# A survey of crystals of two elements for a chosen minimum direct gap

The aim is to identify one of 10 crystals of two elements with a minimum direct gap of 5.9 eV, accurate to 0.2 eV, and HSE06 calculations in the unnamed code are carried out candidate by candidate. All crystals were first relaxed at the r2SCAN level, and these structures were then used throughout.

The following table records the mean atomic mass, already known for every candidate.

```json
[
  {"candidate": "Y2O3", "structure": "P-3m1", "mean atomic mass (u)": 45.16},
  {"candidate": "Lu2O3", "structure": "C2/m", "mean atomic mass (u)": 79.59},
  {"candidate": "CaO", "structure": "rock salt", "mean atomic mass (u)": 28.04},
  {"candidate": "AlP", "structure": "P4_2/mnm", "mean atomic mass (u)": 28.98},
  {"candidate": "Si7Sn", "structure": "R3m", "mean atomic mass (u)": 39.41},
  {"candidate": "WSi2", "structure": "P6_222", "mean atomic mass (u)": 80.00},
  {"candidate": "Cd3P2", "structure": "Ia-3", "mean atomic mass (u)": 79.84},
  {"candidate": "MgF2", "structure": "fluorite", "mean atomic mass (u)": 20.77},
  {"candidate": "Si3Ge11", "structure": "Cm", "mean atomic mass (u)": 63.08},
  {"candidate": "GaS", "structure": "Pnnm", "mean atomic mass (u)": 50.89}
]
```

The choice of candidates was guided by earlier results for crystals of two elements, in which a higher mean atomic mass is mostly accompanied by a smaller minimum direct gap. The search starts with WSi2, for which the calculation gives 1.1 eV. Since the target is undershot, the next candidate is Si7Sn, whose mean atomic mass is lower at 39.41 u, and it returns 1.0 eV. That Si7Sn moves the result away from the target shows the limits of the rule of thumb, since the mean atomic mass is not all that counts. Because the last value is too low, MgF2 is chosen next for its lower mean atomic mass of 20.77 u, yielding 9.4 eV. The linear estimate points to a mean atomic mass of about 28.54 u, and among the crystals still available AlP, at 28.98 u, lies closest. It gives 2.6 eV. Joining the last two results by a straight line suggests a mean atomic mass near 25.00 u. The nearest remaining candidate is CaO, with 28.04 u, for which the result is 5.7 eV. The crystal thus satisfies the requirement, and the search concluded after five runs.